# Search over pressure for the lattice parameter c of MgSnO2 (P4mm)

Looking for the pressure that gives MgSnO2 (P4mm) a lattice parameter c of 4.276 Å (within 0.030 Å). Using PBE+D3 in SIESTA. Settings are limited to 0, 2, 4 and 6 GPa. Other values cannot be run.

Started at 6 GPa. Result: 3.967 Å.

2 GPa is next, because pressure usually shortens the lattice parameters and the value so far is too low. It gives 4.281 Å.

That is within the tolerance. We stop here.